Determination of the number of layers at which WS2 (R3m) attains a target band gap

It was to be determined at which number of layers the band gap of WS2 (R3m) comes to 1.268 eV within 0.050 eV. Calculations were performed with VASP 6.6.1 at the r2SCAN+rVV10 level. Prior to these calculations, the structures were relaxed with PBE+D3(BJ). The accessible settings are restricted to 1, 2, 3 and 4 layers, and no runs are possible at any other value.

The first run, at 1 layer, gave 2.056 eV. A value above the target was obtained in the first run, which used a setting at one end of the range. The search is therefore continued on the one remaining side, with 2 layers. The result is 1.496 eV. As the last step fell short in the correct direction, the next run was performed at 3 layers. It gave 1.252 eV. The tolerance is met, and the search is concluded with three runs in total.